Calculations with PET-OMAD-S in UPET 0.3.1 are used to find which of 11 crystals of space group R3m has a density of 4.574 g/cm³. Candidates are taken one by one, and a deviation of up to 0.100 g/cm³ is accepted. The mean atomic mass of every candidate is known beforehand:

```
candidate     mean atomic mass (u)
Ga2O3                        37.49
YSc2Al2N5                    30.28
Si9Sn                        37.15
ZrSiGeC                      50.99
SnPbTeSe                    133.12
Al4GaSb5                     78.65
Al5As2P3                     37.77
Ga4In3Sb4As3                 95.37
CdPbS2                       95.93
Ga3In4Sb7                   108.63
Al3In2As3P2                  59.73
```

Previous results for crystals of space group R3m suggest a link: a higher mean atomic mass mostly comes with a higher density. The choice of candidates follows this. For a start, SnPbTeSe is taken. Its density is 7.436 g/cm³. The result is above the target. A crystal with a lower mean atomic mass is next, ZrSiGeC at 50.99 u, and it gives 4.620 g/cm³. This crystal meets the target, which ends the search after two runs.